The question is which of 11 crystals that contain hafnium has an elastic constant C44 of 145.6 GPa, within 5.0 GPa. The elastic constant C44 is calculated with HSE06 in the unnamed plane-wave code, one candidate at a time. The formation energy of each candidate, known from earlier calculations, is listed below.

```
candidate	formation energy (eV/atom)
ScHfAl (P4/nmm)	-0.233
Zr3HfCN3 (Pm-3m)	-1.662
HfTi3CN3 (Pm-3m)	-1.626
HfNb3CN3 (Pm-3m)	-1.136
HfMoSi (P-62m)	-0.668
HfTa2SiC4 (P3m1)	-0.065
HfTiAl4 (F-43m)	-0.430
HfTaAl4 (F-43m)	-0.368
ZrHfAl4 (F-43m)	-0.551
HfZn3Ga3 (R-3m)	-0.209
HfTaGe (I4/mmm)	-0.674
```

Since earlier results for crystals that contain hafnium mostly pair a higher formation energy with a lower elastic constant C44, the search is steered accordingly. First, HfTa2SiC4 is calculated, giving 57.1 GPa. This result is too low, so a crystal with a lower formation energy is taken next: HfNb3CN3, with a formation energy of -1.136 eV/atom. It gives 142.6 GPa. This crystal matches the target, and the search ends here.